Calculations with optB88-vdW in SIESTA are performed on one candidate at a time to find which of 14 crystals of four elements has a formation energy of -2.340 eV/atom, within 0.090 eV/atom.

The mean nearest-neighbour distance of each candidate, known from earlier calculations, is listed in the following table.

```
candidate          mean nearest-neighbour distance (Å)
CaTi2PbO6 (P4mm)                                2.0250
ScTi2AgO6 (I-42m)                               2.0460
La2ZnP2Te (P-6m2)                               2.6484
Mg2GeSnN4 (Pc)                                  2.0002
MgZnCo2F10 (C2)                                 1.9275
Sc2AlInN4 (Cmmm)                                2.1885
Sc5InSbN5 (P3m1)                                2.1675
Sr2NbGaO6 (Fm-3m)                               2.1557
Ti2PbCN2 (P3m1)                                 2.1719
Ga3InSeS3 (P3m1)                                2.4706
CaZnBiF (P4/nmm)                                2.6113
Ta2CuAgS6 (Cmmm)                                2.4676
TiMoPb2O6 (Fm-3m)                               2.1607
TaNb2Al2W3 (C2)                                 2.6213
```

The choice of candidates was guided by earlier results for crystals of four elements, according to which those with a larger mean nearest-neighbour distance mostly show a higher formation energy.

Calculation of Sc2AlInN4 as the first candidate yields -1.542 eV/atom.

The result lies above the target. Accordingly, Mg2GeSnN4, whose mean nearest-neighbour distance of 2.0002 Å is smaller, is calculated next and gives -0.720 eV/atom.

Contrary to expectation, the calculation of Mg2GeSnN4 moves the result away from the target. The mean nearest-neighbour distance is thus not all that counts, and the search is continued. To lower the result, a crystal with a smaller mean nearest-neighbour distance is selected: MgZnCo2F10 (1.9275 Å). Its calculation yields -2.426 eV/atom.

The target of -2.340 eV/atom is reached within the tolerance, and the search was completed after three runs with this crystal.